This entry records a search for the biaxial strain in the (0001) plane at which ZrHfTiN3 (P3m1) has a volume per atom of 10.903 Å³, to within 0.009 Å³. All runs use PBEsol in VASP. Only the settings -0.5, 0, +0.5 and +1 % were available for the calculations.

The initial run at 0 % returned 10.844 Å³. Since the value so far is too low and stretching a crystal usually gives it more volume, the search continued with +1 %. This run gave 10.972 Å³. According to a linear estimate based on the last two runs, the target lies at about +0.46 %. The nearest possible setting is +0.5 %, and it gave 10.908 Å³. The target is thus met within the tolerance, and the search concludes.